### Adjusting the biaxial strain in the (0001) plane to reach a wanted band gap in W4Te5Se3 (P3m1)

Exercise: find the biaxial strain in the (0001) plane for which the band gap of W4Te5Se3 (P3m1) equals 0.500 eV to within 0.030 eV. We use LDA, as implemented in GPAW 26.7.0. Before these calculations, all structures had been relaxed with rev-vdW-DF2. Runs are possible only at the settings -0.8, 0, +0.8 and +1.6 %.

The first run is at 0 %. It gives 0.623 eV. The value exceeds the target. We do not yet know the direction of change, so a second run is made at +1.6 %. The result is 0.448 eV. We draw a straight line through the last two results. It meets the target near +1.12 %. We run at +0.8 %, the closest setting, and get 0.588 eV. No available setting meets the tolerance. The target 0.500 eV falls between the results for +0.8 % and +1.6 %, which are neighbours. We report +1.6 % as the closest, giving 0.448 eV. Linear interpolation puts the target near +1.30 %.